### A search among films that contain carbon for a given ionisation energy

The question is which of the 14 films that contain carbon reaches an ionisation energy of 4.91 eV within 0.08 eV. Each candidate gets its own calculation with PBEsol in CP2K.

The band gap of each candidate is known from earlier calculations. The table lists it.

| candidate | crystal structure | film | band gap (eV) |
|---|---|---|---|
| Rb3Sr3Se2C3O7F3(11-20) | – | 8 Å, Se at the surface | 2.74 |
| RbSrCO3F(11-20) | – | 8 Å, O at the surface | 3.63 |
| BC2N(110) | P222_1 | 5.1 Å | 1.36 |
| CsCSN(100) | Pnma | 4.1 Å | 4.33 |
| Si2GeC(100) | Pmn2_1 | 10.1 Å | 0.26 |
| LaCN2Cl(010) | P2_1/m | 6.0 Å | 2.96 |
| CsRb3CuIrC4(11-20) | P3m1 | 10.9 Å | 0.62 |
| Si5C(100) | Imm2 | 3.5 Å | 0.86 |
| SrC2(110) | I4/mmm | 11.6 Å | 1.48 |
| SiC(110) | zinc blende | 10.8 Å, H-capped | 1.72 |
| RbC2N3(010) | Pbcm | 9.8 Å | 4.42 |
| Ge5C(100) | I-4m2 | 3.7 Å, H-capped | 0.56 |
| HfSiC2(11-20) | P6_3mc | 6.7 Å | 1.01 |
| VAlC2(10-10) | P6_3mc | 5.7 Å | 0.39 |

In films that contain carbon, band gap and ionisation energy mostly rise together, according to earlier results. So a larger band gap points to a higher ionisation energy. This guides the choice.

RbC2N3(010) goes first and gives 6.16 eV. This is above the target. A candidate with a smaller band gap is needed, and Rb3Sr3Se2C3O7F3(11-20) (2.74 eV) is chosen. It gives 4.93 eV. This crystal matches the target. The search ends after two runs.